We searched for the strain along [001] under uniaxial stress that brought the band gap of ZrGeTe4 (Cmc2_1) to 0.32 eV, within 0.01 eV, using PBE calculations performed with GPAW. These calculations were performed on structures previously relaxed with r2SCAN+D3(BJ). The grid of settings comprised -3.6, -2.4, -1.2 and 0 % only.

Starting at 0 %, we obtained 0.23 eV. Since the result from the extreme setting used first was too low, all remaining candidates lay on one side of it. The run with -1.2 % followed and yielded 0.26 eV. The straight line through the previous two runs crossed the target at about -3.6 %. At -3.6 %, the setting nearest to this, the value was 0.32 eV. This was within the tolerance, and the search ended.